# Finding a target minimum direct gap among crystals that contain cadmium

Which of 14 crystals that contain cadmium has a minimum direct gap of 1.21 eV, within 0.05 eV? The minimum direct gap is calculated with HISS in the unnamed plane-wave code, one candidate at a time. The geometries come from an earlier relaxation with r2SCAN.

The known mean atomic mass of the candidates is as follows.

```
candidate   structure  mean atomic mass (u)
CdCu2SnSe4      I-42m                  84.3
CdAg2SiSe4      I-42m                  84.0
CdGeP2          I-42d                  61.7
ZnCdO2           P3m1                  52.4
CdCN2            R-3m                  38.1
Zn2CdHgTe4        R3m                 119.3
ZnCdSe2          P3m1                  83.9
MgCdGe2P4         I-4                  50.7
CdPb2Te2Se     I4/mmm                 143.5
MgCdSi2P4         I-4                  39.6
CdAg2GeSe4      I-42m                  89.6
CdAg2SnSe4      I-42m                  95.3
CdSiP2          I-42d                  50.6
CdHg2S3          Imm2                 101.6
```

Earlier work on crystals that contain cadmium shows a trend. A higher mean atomic mass mostly comes with a smaller minimum direct gap. The next candidate is chosen with this in mind. The first candidate is CdAg2SnSe4. Its minimum direct gap comes out at 1.07 eV. This is too low. So a crystal with a lower mean atomic mass is next: CdAg2GeSe4, with a mean atomic mass of 89.6 u. It gives 1.23 eV. This is the crystal that was sought.